Of 10 crystals of four elements, one is sought whose Young's modulus comes to 76 GPa, within 10 GPa. Each candidate is calculated in turn with PET-OMAD-S in UPET. The following table lists the mean nearest-neighbour distance for every candidate, taken from earlier calculations.

```
candidate            mean nearest-neighbour distance (Å)
YSc2Al3N6 (P3m1)                                   2.143
Sr2CuCBr (P4/mmm)                                  2.501
TaWSi2C4 (P222_1)                                  1.938
Al2InBSb4 (Pmm2)                                   2.496
AlGaIn4As6 (Cm)                                    2.517
SnPb3Te3Se (P4/mmm)                                3.104
Zr2Ta2CN (P3m1)                                    2.203
NbVCN (P3m1)                                       2.124
InCuAu2Bi (P3m1)                                   2.738
KLaAsCl (R3m)                                      3.039
```

Earlier results for crystals of four elements show that those with a larger mean nearest-neighbour distance mostly have a lower Young's modulus. This guides the choice among the candidates.

1. First comes NbVCN. Its Young's modulus is 442 GPa.
2. Since the value lies above the target, SnPb3Te3Se is chosen next for its larger mean nearest-neighbour distance of 3.104 Å. It yields 51 GPa.
3. A straight line through the two latest results gives about 3.041 Å for the mean nearest-neighbour distance. The nearest candidate left, KLaAsCl at 3.039 Å, gives 34 GPa.
4. The rule of thumb fails for KLaAsCl, whose result moved away from the target. The mean nearest-neighbour distance does not settle the matter alone. To raise the result, a crystal with a smaller mean nearest-neighbour distance is taken: InCuAu2Bi (2.738 Å). Its result is 29 GPa.
5. For InCuAu2Bi, the result moved the wrong way. The mean nearest-neighbour distance is therefore not the only guide. Since the value lies below the target, AlGaIn4As6 is chosen next for its smaller mean nearest-neighbour distance of 2.517 Å. It yields 72 GPa.

Its result meets the target of 76 GPa within the tolerance, and the search among the crystals ends.